The biaxial strain in the (0001) plane is to be found at which Mo4Te7Se (P3m1) has a volume per atom of 24.529 Å³, within 0.070 Å³. Calculations are done with rev-vdW-DF2 in Quantum ESPRESSO. No settings other than -3.6, -2.4, -1.2 and 0 % are available for runs.

The first run is made at 0 %. Result: 24.953 Å³. So far the result is too high. It is known that stretching a crystal usually gives it more volume. The next setting was therefore -2.4 %, which gave 24.073 Å³.

The last two runs, joined by a straight line, point to about -1.2 %. At -1.2 %, the nearest available, 24.516 Å³ is obtained. With 24.516 Å³ at -1.2 %, the target of 24.529 Å³ is reached. Total: three runs.

All runs described above are listed below in the order in which they were made.

| strain (%) | volume per atom (Å³) |
|---|---|
| 0 | 24.953 |
| -2.4 | 24.073 |
| -1.2 | 24.516 |